Among 9 crystals that contain boron, which one reaches an elastic constant C11 of 156 GPa, within 10 GPa? Calculations with PET-OMat-S in UPET go through them one at a time. From previous calculations, the formation energy of every candidate is known. The table lists them.

| candidate | formation energy (eV/atom) |
|---|---|
| TiCrB (P-62m) | -0.4468 |
| Fe5SnB2 (I4/mcm) | -0.0886 |
| YRh3B (Pm-3m) | -0.7878 |
| La3AlB (Pm-3m) | -0.0212 |
| Al2In3BN6 (P31m) | -0.3528 |
| LaLuIr6B4 (P6/mmm) | -0.6576 |
| In5B2As3P4 (R3m) | 0.1523 |
| VGe2B (R3m) | 0.2425 |
| Al2B2AsN3 (P3m1) | -0.6488 |

Previous results for crystals that contain boron point to a simple pattern. Where the formation energy is higher, the elastic constant C11 is mostly lower, and the search follows that.

We start with Al2In3BN6. Its elastic constant C11 comes out at 252 GPa.

Above target. Next is Fe5SnB2, chosen for its higher formation energy (-0.0886 eV/atom), and it gives 258 GPa.

Here the rule of thumb fails: Fe5SnB2 lands further from the target. Formation energy is clearly only part of the picture. The search continues. Since the result is too high, the next candidate has a higher formation energy. VGe2B, with 0.2425 eV/atom, gives 158 GPa.

This crystal fits the target, and the search ends here.